## Finding the biaxial strain in the (0001) plane at which YOF (R-3m) attains a chosen effective hole mass

I sought the biaxial strain in the (0001) plane at which the effective hole mass of YOF (R-3m) reaches 3.208 mₑ within 0.040 mₑ, using PBEsol calculations in SIESTA. Calculations can be carried out only at the following settings: -2.4, -1.2, 0, +1.2 and +2.4 %.

The initial calculation at 0 % resulted in 2.683 mₑ. The result is too low, but one point cannot show the direction of change, so I added a run at -1.2 %. This gave 2.901 mₑ. A linear estimate from the last two runs places the target near -2.9 %. I therefore ran at -2.4 %, the closest setting available, and obtained 3.193 mₑ. With this value inside the tolerance, I stopped the search after three runs in total.